The aim is to find the strain along [111] under uniaxial stress at which InAg3 (Cu3Au type) has a Fermi velocity of 12.969 ×10⁵ m/s, within 0.020 ×10⁵ m/s. The Fermi velocity is calculated with r2SCAN in VASP 6.6.1. For this search, runs are limited to 0, +1.2, +2.4 and +3.6 %.

The first run, at 0 %, gives 13.074 ×10⁵ m/s.
Because the starting setting lies at the edge of the range and its result is too high, the remaining settings all lie on one side. Of these, +1.2 % is run next and yields 12.976 ×10⁵ m/s.
The result matches 12.969 ×10⁵ m/s within the tolerance. The search ends here.